# Setting the density of states near the Fermi level of Hf2Cu (I4/mmm) through control of thickness of a film with (001) faces

This section determines the thickness of a film with (001) faces at which the density of states near the Fermi level of Hf2Cu (I4/mmm) reaches 1.195 states/eV per atom, within 0.060 states/eV per atom. The answer is obtained from PBE calculations in VASP. The available runs are restricted to the settings 5.6, 11.2, 16.8 and 22.3 Å.

Starting at 16.8 Å, the calculation returns 1.413 states/eV per atom. The result lies above the target. To establish the direction, a second calculation is carried out at 22.3 Å, which yields 1.159 states/eV per atom. The result agrees with the target of 1.195 states/eV per atom within the tolerance, so no further run is needed.